## Matching a target density within crystals that contain boron

Goal: among 9 crystals that contain boron, one with a density of 5.1 g/cm³, within 0.1 g/cm³. Candidates run one by one with PBE in CP2K 2026.2.

Mean atomic mass, already known, for each candidate:

| candidate | mean atomic mass (u) |
|---|---|
| ScGaBN3 (P-3m1) | 27.9 |
| AlBP2 (P3m1) | 24.9 |
| BN (NiAs type) | 12.4 |
| AlBN2 (Cm) | 16.5 |
| Ga2B3As2N3 (Cm) | 36.4 |
| Ga2BC2 (I4/mmm) | 34.9 |
| AuBSe2 (P3m1) | 91.4 |
| InBSbP (P3m1) | 69.6 |
| Ba3GeSnB6O16 (P1) | 34.2 |

In earlier results for crystals that contain boron, the density is mostly higher when the mean atomic mass is higher. This is used to pick candidates. Start with ScGaBN3. Its density is 4.2 g/cm³. The result is too low, so Ga2B3As2N3 follows, its mean atomic mass higher at 36.4 u. Result 5.3 g/cm³. By a straight line through the last two points, the target lies near 34.9 u in mean atomic mass. Ga2BC2 (34.9 u) is nearest and gives 5.1 g/cm³. This crystal meets the target of 5.1 g/cm³ within tolerance. Search ends.